# Screening crystals that contain cadmium for a target elastic constant C11

We look for a crystal among 13 crystals that contain cadmium whose elastic constant C11 is 63.8 GPa, to within 2.0 GPa. Each candidate is calculated in turn, using PET-OMAD-S in UPET. For each candidate, the volume per atom is already available from earlier calculations. These values are collected in the following table.

```
candidate             volume per atom (Å³)
Mg2CdBiCl3 (P4/mmm)                   25.2
Zn2CdTeSe2 (P3m1)                     26.1
Mg3Cd4Se5S2 (R3m)                     26.3
BaCd2Sb2 (P-3m1)                      31.4
Cd7Se2S5 (I-4m2)                      25.7
CdAs2 (I4_122)                        24.8
MgCdS2 (P3m1)                         23.6
Cd4Se3S (P-4m2)                       27.3
MgZnCd4Te4Se2 (P3m1)                  30.8
Zn5CdSe6 (P3m1)                       23.3
GaCd2AgSe4 (I-42m)                    26.2
Cd3TeSeS (P3m1)                       28.9
CdPbTe2 (P3m1)                        39.7
```

Earlier results for crystals that contain cadmium show that those with a larger volume per atom mostly have a lower elastic constant C11. This trend guides the choice of candidates.

Candidate one is MgCdS2. Its calculated elastic constant C11 is 80.2 GPa.

The target is lower than this result. A candidate with a larger volume per atom is therefore chosen. Cd4Se3S, at 27.3 Å³, gives 78.8 GPa.

Too high, so we move to a larger volume per atom. The candidate is BaCd2Sb2, at 31.4 Å³. The calculation yields 72.2 GPa.

The value is above the target. The next candidate needs a larger volume per atom. CdPbTe2 has 39.7 Å³ and gives 38.0 GPa.

The search does not find the wanted crystal. Its volume per atom is expected between 31.4 Å³ and 39.7 Å³, according to the results and the guiding rule. No untried candidate has a volume per atom in that interval. The best result so far belongs to BaCd2Sb2, with 72.2 GPa. This conclusion rests on four runs in total.